Tuning the mean nearest-neighbour distance of SrTiO3 (cubic perovskite) through the biaxial strain in the (001) plane

At which biaxial strain in the (001) plane does SrTiO3 (cubic perovskite) attain a mean nearest-neighbour distance of 2.1307 Å within 0.0007 Å? I address this question with PBEsol in CP2K. Calculations were feasible at 0, +1, +2 and +3 % and at no other setting.

I start at 0 % and obtain 2.1159 Å. At this point my result was too low. It is known that stretching a crystal usually moves its atoms apart, so the next setting I chose was +1 %, and it yielded 2.1204 Å. Drawing a straight line through the two most recent results, I place the target at about +3.3 %. The calculation at +3 %, the closest setting available, yields 2.1307 Å. The result agrees with 2.1307 Å within the tolerance, which concluded the search. In total I made three runs.